### Search over biaxial strain in the (11-20) plane for a chosen density of Al2AsP (R3m)

Search over biaxial strain in the (11-20) plane for Al2AsP (R3m): the density should come to 3.062 g/cm³ within 0.005 g/cm³. Calculations: GFN1-xTB, tblite. Runs are limited to 0, +0.75, +1.5 and +2.25 %.

First run at 0 %: 3.094 g/cm³. The last result is too high, and stretching a crystal usually lowers its density. The next run therefore uses +0.75 % and gives 3.063 g/cm³. That lies close enough to the target of 3.062 g/cm³, and the search stops here after two runs.